Search among crystals that contain germanium for a specified value of the maximum zone-centre phonon frequency without LO shift

Among 10 crystals that contain germanium, the one with a maximum zone-centre phonon frequency without LO shift of 553 cm⁻¹, within 30 cm⁻¹, is sought. The maximum zone-centre phonon frequency without LO shift is calculated for one candidate at a time with PET-OMAD-S in UPET. For all candidates, the mean atomic mass is available beforehand. The values are listed below.

| candidate | mean atomic mass (u) |
|---|---|
| PbGeO3 (cubic perovskite) | 66 |
| Si3Ge3N8 (R-3m) | 30 |
| GeSn5N8 (F-43m) | 56 |
| W2MoSi4Ge2 (Cm) | 80 |
| Be2CdGe2 (P4/nmm) | 55 |
| Ba3Ge2 (P4_32_12) | 111 |
| Zr3Si5Ge4C4 (Pm) | 47 |
| AgGeB (P6_3/mmc) | 64 |
| HfGe2Pb (P-4m2) | 133 |
| Ga13Ge2 (R-3m) | 70 |

In earlier results for crystals that contain germanium, the mean atomic mass and the maximum zone-centre phonon frequency without LO shift mostly change in opposite directions. This relation, limited to crystals that contain germanium, served as a guide in the search.

A first calculation is performed for AgGeB and yields a maximum zone-centre phonon frequency without LO shift of 661 cm⁻¹. This result is too high, so a crystal with a higher mean atomic mass is taken next: W2MoSi4Ge2, with a mean atomic mass of 80 u. It gives 414 cm⁻¹. Based on a straight line through the last two values, the target lies at a mean atomic mass of approximately 71 u. The closest candidate not yet calculated is Ga13Ge2, at 70 u, and its result is 291 cm⁻¹. Against the expected tendency, Ga13Ge2 gives a value further from the target, so the mean atomic mass cannot be the sole criterion. Further calculations are performed. As the value falls short of the target, a candidate with a lower mean atomic mass is chosen, namely PbGeO3 (66 u), which yields 542 cm⁻¹. This crystal is thus the one sought, and no further candidates were calculated. In total, four runs were made.